Search over biaxial strain in the (11-20) plane for the strain normal to the plane of CuAuSnBi (P3m1)

Looking for the biaxial strain in the (11-20) plane that gives CuAuSnBi (P3m1) a strain normal to the plane of -1.3 % (within 0.3 %). Using PBE in the unnamed plane-wave code. The available settings are -2, -1, +1 and +2 %. Nothing in between can be run.

At -1 % the value is 1.3 %.

The result is too high. From physics, a crystal that is stretched in a plane usually gets thinner across it. So the search goes to +1 %. It gives -1.2 %.

Target met. +1 % gives -1.2 %. Total: two runs.